## Screening of crystals of space group Cm for a given effective hole mass

Calculations with PBEsol in VASP are made for one candidate at a time to find which of 8 crystals of space group Cm has an effective hole mass of 0.788 mₑ to within 0.040 mₑ. Table of minimum direct gaps for all candidates, taken from earlier calculations:

| candidate | minimum direct gap (eV) |
|---|---|
| MgGe2SnN4 | 1.435 |
| CsAuBr2Cl | 0.346 |
| Cd5Te3Se2 | 0.449 |
| Hf2N2O | 2.043 |
| MgZn2SnO4 | 1.290 |
| Sc2Pb2Te5 | 0.947 |
| B4SbAsP2 | 0.925 |
| Cd7HgSe8 | 0.312 |

Guiding rule, from earlier results for crystals of space group Cm: the minimum direct gap and the effective hole mass mostly rise together, so a larger minimum direct gap points to a larger effective hole mass.

Run 1: Sc2Pb2Te5, 0.267 mₑ.

Below target. The next candidate, MgGe2SnN4, has a larger minimum direct gap of 1.435 eV and returns 0.807 mₑ.

The search ends here with this crystal. Total: two runs.